The task is to find the biaxial strain in the (001) plane for which the density of VRh2Sn (I4/mmm) equals 10.379 g/cm³, allowing 0.007 g/cm³. Runs are done with PBEsol in SIESTA. The available settings are -0.5, 0, +0.5 and +1 %. No runs are possible between or beyond them.

Starting at 0 % gives 10.427 g/cm³. +0.5 % next, because the value is too high and stretching a crystal usually lowers its density. Result: 10.377 g/cm³. This is close enough to 10.379 g/cm³, so the search ends here, after two runs.